The task: find the pressure at which the volume per atom of ScGaN2 (R-3m) comes to 10.453 Å³, within 0.040 Å³. The runs use PET-OMat-S in UPET 0.3.1. Each run must use one of the listed settings. These are 0, 4, 8 and 16 GPa.

We start at 8 GPa. The result is 10.268 Å³.

Here the result is too low. It is known that pressure lowers the volume per atom. Following this, we try 0 GPa. It yields 10.671 Å³.

Draw a straight line through the last two results. It hits the target at about 4.3 GPa. We run the nearest setting, 4 GPa, and get 10.461 Å³.

That is close enough to 10.453 Å³. The search stops after three runs.